For Ti4H5 (P-42m), the mean nearest-neighbour distance depends on the biaxial strain in the (001) plane. We look for the setting that gives 1.8685 Å, within 0.0010 Å, using PBE in CP2K. Not every setting can be computed. The runs are limited to -3, -1.5, 0, +1.5 and +3 %.

Our first run is at +3 %. It yields 1.8931 Å. Here the result is too high. Since stretching a crystal usually moves its atoms apart, we can tell where to look rather than guess. The next run uses 0 %, and it yields 1.8816 Å.

A linear estimate from the last two runs puts the target at about -3.4 %. The closest setting we can use is -3 %, and it gives 1.8689 Å. This meets the target of 1.8685 Å within the tolerance. The search took three runs.